For Ru (hcp), the biaxial strain in the (10-10) plane is adjusted until the minimum optical phonon frequency comes to 105.35 cm⁻¹, within 3.00 cm⁻¹. The minimum optical phonon frequency is calculated with EAM in LAMMPS. Runs are available only at -2.4, -1.6, -0.8 and 0 %.

At 0 %, the first run gives 159.45 cm⁻¹. The starting setting was the most extreme one available. Its value exceeded the target. Settings on the far side do not exist, so the search moved the other way. With −0.8 %, the value is 143.26 cm⁻¹. The last two runs, joined by a straight line, point to about −2.67 %. The next run is at −2.4 %, the nearest setting. It gives 107.10 cm⁻¹. The search finished after three runs. The last result is within the tolerance.